The question here is which of 12 crystals that contain selenium has a density of 3.5 g/cm³, within 0.2 g/cm³. The density is calculated for one candidate at a time with PBEsol in VASP 6.6.1. The following table gives the known mean atomic mass of every candidate.

```
candidate,structure,mean atomic mass (u)
Cd2Sn2Pb2TeSe5,Cm,116.59
Hg4TeSe3,P3m1,145.86
MgZn2Se2S,I-4m2,57.51
Na2CdSnSe3S,Cm,68.26
HfSiSe4,P-4m2,87.08
Zn4CdSe3S2,R3m,67.50
NaLiSb2Se4,Cm,73.67
Mg5CdSe4S2,Cm,51.16
La4SeS3O4,Cm,66.23
Ni6SbSe2,I4mm,70.21
Mg3Ag2Se4,P-43m,67.17
Pb4Te2SeS,C2/m,149.38
```

Among crystals that contain selenium, a higher mean atomic mass has mostly gone with a higher density in earlier results, and the choice of candidates follows this. A first calculation for Cd2Sn2Pb2TeSe5 yields 7.3 g/cm³. With the value too high, Mg5CdSe4S2 follows, having a lower mean atomic mass of 51.16 u. It gives 3.4 g/cm³. With this result inside the tolerance, the search among crystals ends after two runs.